# Finding the biaxial strain in the (001) plane for a target volume per atom in Sc4InN5 (I4/m)

This run series determines the biaxial strain in the (001) plane at which the volume per atom of Sc4InN5 (I4/m) reaches 11.433 Å³, within 0.020 Å³. Each run is a PBEsol calculation in Quantum ESPRESSO 7.5. Only the settings -1, 0, +1 and +2 % are available for runs.

The first run is at +2 %. It gives 11.746 Å³.

The value so far is too high. Since stretching a crystal usually gives it more volume, the next setting is taken from the side this points to. That setting is +1 %. It gives 11.586 Å³.

The last two results define a straight line. This line meets the target at about 0.0 %. The next run uses the nearest setting, 0 %, and gives 11.429 Å³.

The result is close enough to the target. The search finishes after three runs.